### Finding a crystal with a chosen volume per atom among crystals that contain indium

This section records a search among 13 crystals that contain indium for one with a volume per atom of 18.11 Å³, with a tolerance of 0.60 Å³. Candidates are calculated one after another with PBE using VASP.

The mean atomic mass of each candidate is already known and is listed below.

```
candidate     structure  mean atomic mass (u)
LaIn2Sn          P4/mmm                121.81
Lu5In4Fe2          Pbam                131.44
YScIn2N4         I4/mmm                 52.44
YInN2             P-4m2                 57.94
In4B3P7             R3m                 50.61
Al3In3Co2Au2         Pm                 93.72
GaInCu2Te4          I-4                102.75
In2GeSnO7            Cm                 48.45
HoGa4In4Ni4      I4/mmm                 87.53
GdInPb         P6_3/mmc                159.76
BeInP            P4/nmm                 51.60
Ga2In3Sb4As         R3m                104.59
InP2N3               Cm                 36.46
```

The choice is guided by earlier results for crystals that contain indium: within that group, those with a higher mean atomic mass mostly show a larger volume per atom. Beginning with Ga2In3Sb4As, the result is 32.52 Å³. Since the result exceeds the target, InP2N3 is chosen next for its lower mean atomic mass of 36.46 u. Its value is 14.83 Å³. The last two results, taken on a straight line, point to a mean atomic mass of about 49.09 u. Of those still untried, In2GeSnO7 (48.45 u) lies closest, and it gives 14.36 Å³. This goes against the rule of thumb: In2GeSnO7 lies further from the target, showing that mean atomic mass is not the whole story. The search goes on. Since the result falls short of the target, YInN2 is chosen next for its higher mean atomic mass of 57.94 u. Its value is 17.22 Å³. The value is too low. A crystal with a higher mean atomic mass is taken next, HoGa4In4Ni4 (87.53 u), and gives 17.10 Å³. The result for HoGa4In4Ni4 moved away from the target, against the rule of thumb, so mean atomic mass is not all that counts. The search continues. Since the result falls short of the target, Al3In3Co2Au2 is chosen next for its higher mean atomic mass of 93.72 u. Its value is 18.06 Å³. This is the crystal sought, as its value is close enough to 18.11 Å³.